Finding the pressure that gives TiTaSi2 (Pm) a chosen density

We want the density of TiTaSi2 (Pm) at 7.957 g/cm³, within 0.020 g/cm³. Calculations with PBE in the unnamed code tell us which pressure achieves this. We restrict the search to 0, 2.5, 5 and 7.5 GPa, since these are the only settings at which a run is possible.

At 0 GPa, our first run yields 7.711 g/cm³. So far the result is too low. We know that pressure raises the density. This points us to 2.5 GPa, and the run there gives 7.840 g/cm³.

If we draw a straight line through the last two results, it hits the target near 4.8 GPa. At 5 GPa, the nearest setting, we obtain 7.961 g/cm³. We are now within the tolerance, so no further run is needed. The search takes three runs in total.